At which strain along [100] under uniaxial stress does the uniaxial stress of Cu2HgGeS4 (I-42m) reach -0.89 GPa, within 0.10 GPa? Answered by PBEsol calculations in Quantum ESPRESSO. Runs are possible only at -2, -1, +1 and +2 %.

Beginning at -1 %: -0.48 GPa.

Because more stretching needs more tensile stress and the current value is too high, -2 % is tried next. It gives -0.94 GPa.

That meets the target of -0.89 GPa within tolerance after two runs. Search complete.